# Which of the crystals of three elements has the required band gap?

We are given 14 crystals of three elements and wish to find one whose band gap lies within 0.200 eV of 1.979 eV. The band gap is computed for a single candidate at a time, with HSE06@PBE in GPAW 26.7.0. It should be borne in mind that the atomic positions and cell shapes come from a prior relaxation with r2SCAN.

The mean atomic mass of each candidate is already known and is given in the table below.

| candidate | structure | mean atomic mass (u) |
|---|---|---|
| La2Te2S | P-3m1 | 113.0 |
| ZnCd3Se4 | Amm2 | 89.8 |
| Y2Ge2O7 | C2/m | 39.6 |
| Au3AsS3 | R3m | 108.9 |
| SrGe6N8 | Imm2 | 42.4 |
| Pb4TeSe3 | Pm-3m | 149.2 |
| CaZn3O4 | Cm | 37.5 |
| In2SeS | Pmn2_1 | 85.2 |
| MgSnO2 | P2_1/m | 43.8 |
| AlGa2As3 | Cm | 65.2 |
| NaCO2 | P2_1/c | 16.7 |
| Cs3NbO8 | I-42m | 51.6 |
| Zn5CdS6 | P3m1 | 52.6 |
| Tl2ICl | P4/mmm | 142.8 |

We are guided by earlier results for crystals of three elements: within this group, a higher mean atomic mass mostly goes with a smaller band gap.

Starting with Pb4TeSe3, the calculation gives 0.587 eV.

That is too low, so we turn to a crystal with a lower mean atomic mass: La2Te2S, whose mean atomic mass is 113.0 u. It gives 1.906 eV.

The search is complete: La2Te2S gives 1.906 eV, found after two runs.